The task is to bring the density of AlInO3 (P6_3/mmc) to 5.66 g/cm³, within 0.01 g/cm³, by changing the biaxial strain in the (0001) plane. Each run is a PBEsol calculation in GPAW 26.7.0. The available settings are -1.5, -0.75, 0, +0.75 and +1.5 %. Runs at any other setting are not possible.

At 0 %, the first run gives 5.76 g/cm³.

The last run gives a value that is too high. The next setting follows from the fact that stretching a crystal usually lowers its density. It is +1.5 %, and it gives 5.66 g/cm³. This is close enough to 5.66 g/cm³. The search ends after two runs.